Among 15 crystals of three elements, the aim is to find one with an effective electron mass of 0.85 mₑ, within 0.03 mₑ, by calculating the effective electron mass with r2SCAN in VASP 6.6.1 for one candidate after another. The band gap of each candidate is known from earlier calculations and is listed below.

| candidate | band gap (eV) |
|---|---|
| ScIn2N3 (P3m1) | 1.013 |
| Y3Al4N7 (C2/m) | 1.633 |
| Cs2HI (P4/mbm) | 3.289 |
| MgZrN2 (P3m1) | 2.631 |
| BaZrO3 (cubic perovskite) | 3.663 |
| Mg5TeSe4 (I-4m2) | 2.510 |
| SrSn6N8 (Imm2) | 1.944 |
| Li4Se3S (P3m1) | 0.632 |
| Ga2CdS4 (Ama2) | 1.419 |
| Ca3ZnO4 (Pm-3m) | 1.672 |
| HfPtGe (half-Heusler) | 1.308 |
| K2CO3 (C2/c) | 4.637 |
| GaIn3H12 (R-3m) | 0.867 |
| K5NaTe3 (P-62m) | 1.555 |
| AlIn2N3 (P3m1) | 0.719 |

The choice is guided by earlier results for crystals of three elements: in these, a larger band gap mostly comes with a larger effective electron mass. The first candidate is Li4Se3S, and its effective electron mass comes out as 0.36 mₑ. That is too low, so a crystal with a larger band gap comes next: MgZrN2, whose band gap is 2.631 eV. It gives 0.84 mₑ. Since this is within the tolerance of the target value, this crystal is the one that was looked for, found after two runs.